At which pressure does ZrRu3C (Pm-3m) reach a density of 10.012 g/cm³, within 0.010 g/cm³? We determine this by PBE+rVV10L calculations with VASP 6.6.1. No settings other than 0, 2, 4 and 6 GPa can be used for a run.

At 0 GPa, the first calculation gives 9.944 g/cm³. Known from physics: pressure raises the density. With the current value too low, the search moves to 4 GPa and obtains 10.089 g/cm³. Drawing a straight line through the last two results, we expect the target near 1.9 GPa. The closest setting we can use is 2 GPa. It gives 10.018 g/cm³. That is close enough to the target, and no further run is needed.

The table below lists every run described above, in the order in which it was made.

```
pressure (GPa)	density (g/cm³)
0	9.944
4	10.089
2	10.018
```